From a set of 9 crystals that contain barium, a crystal with a formation energy of -2.1273 eV/atom is sought, with a tolerance of 0.0700 eV/atom. The formation energy is computed for one candidate at a time using PBE in VASP.

The following table gives the volume per atom of each candidate, taken from previous calculations.

| candidate | structure | volume per atom (Å³) |
|---|---|---|
| Ba2TaPS6 | R-3 | 23.14 |
| BaMnSbF | P4/nmm | 24.44 |
| Ba4Zn2Bi2AsP | Cm | 34.28 |
| BaMnSb | Pnma | 28.59 |
| BaNiBi | Pnma | 26.86 |
| BaMn9As5 | P6_3/mmc | 15.86 |
| BaCaTi2O6 | Pmm2 | 13.15 |
| BaLi2S2 | P-3m1 | 22.80 |
| BaSrMnSnO6 | P3m1 | 15.29 |

Among crystals that contain barium, a larger volume per atom has mostly been found together with a higher formation energy in earlier results, and the search is directed accordingly.

For BaLi2S2, the first crystal considered, the calculation gives -1.6137 eV/atom.

This is too high, so a crystal with a smaller volume per atom is chosen next: BaSrMnSnO6, with a volume per atom of 15.29 Å³. It gives -2.1219 eV/atom.

The target of -2.1273 eV/atom is met by BaSrMnSnO6, which gives -2.1219 eV/atom. In total, two runs were required.